For GeBr4 (P-43m), we searched for the biaxial strain in the (001) plane at which the band gap equals 2.90 eV to within 0.01 eV, using r2SCAN+D3(BJ) as implemented in VASP. Runs could be performed only at 0, +1.5, +3 and +4.5 %.

Starting at 0 %, we obtain 2.71 eV.

Because the first run was made at an extreme setting and its value came out too low, the search can move in one direction only. With +1.5 %, the result is 2.77 eV.

A straight line through the last two runs reaches the target at about +4.7 %. The nearest available setting is +4.5 %, which gives 2.90 eV.

The result falls within the tolerance, which completes the search after three runs.